### A search among crystals of space group P4/mmm that contain oxygen for a wanted bulk modulus

There are 10 crystals of space group P4/mmm that contain oxygen to choose from. The aim is a bulk modulus of 96.6 GPa, within 4.0 GPa. Candidates are calculated one after the other with MACE-MPA-0 in MACE 0.3.16.

Each candidate's volume per atom is available from earlier calculations. These values appear in the table that follows.

| candidate | volume per atom (Å³) |
|---|---|
| Ba2MnNiO6 | 13.084 |
| SrRuSO2 | 16.150 |
| Mg3ZnO4 | 9.797 |
| CsKNb2O6 | 13.970 |
| Ba3TiSn2O9 | 14.111 |
| BaCdO2 | 18.000 |
| Ba4Zr2HfSnO12 | 15.089 |
| CaTa3Pb2O9 | 13.422 |
| TiRuPb2O6 | 12.682 |
| Ca4AsPO | 22.755 |

The choice is guided by a trend. For crystals of space group P4/mmm that contain oxygen, those with a larger volume per atom mostly show a lower bulk modulus.

First, CsKNb2O6 is calculated. Its bulk modulus is 158.5 GPa.

The result lies above the target. We therefore turn to a crystal with a larger volume per atom: BaCdO2, at 18.000 Å³. Its value is 76.2 GPa.

A straight line through the two latest results suggests a volume per atom of about 17.001 Å³. Since SrRuSO2 lies nearest, at 16.150 Å³, it is calculated next. The value is 93.7 GPa.

The search is complete after three runs. This is the crystal sought.